Here is how I found the biaxial strain in the (001) plane at which AlAs (zinc blende) has a band gap of 1.55 eV, to within 0.02 eV. All runs were done with r2SCAN in GPAW 26.7.0. Bear in mind that the calculations can be set up at -4.5, -3, -1.5 and 0 % and at no other settings.

My starting point was 0 %, and the result there was 1.82 eV. With the first run at the very end of the range and its value too high, there was just one direction left to go. -1.5 % came next and gave 1.69 eV. From a linear estimate based on the last two runs, the target should lie near -3.1 %, so I went to the nearest available setting, -3 %, and got 1.56 eV. Since this lies within the tolerance, the search was complete after three runs.